Using LDA in CP2K 2026.2, we searched for the biaxial strain in the (11-20) plane at which InAs (wurtzite) has a strain normal to the plane of -0.58 %, within 0.07 %. Only -1, -0.5, +0.5 and +1 % are available as settings for the runs.

A first calculation at +1 % yields -0.77 %.

The current result is too low. Because a crystal that is stretched in a plane usually gets thinner across it, the search moved to +0.5 %, which gave -0.40 %. No setting met the tolerance. The target of -0.58 % lies between the results for +0.5 % and +1 %, which are neighbouring settings, but neither result is close enough. The closest is +0.5 %, with -0.40 %. A straight line between the two results reaches the target at about +0.74 %.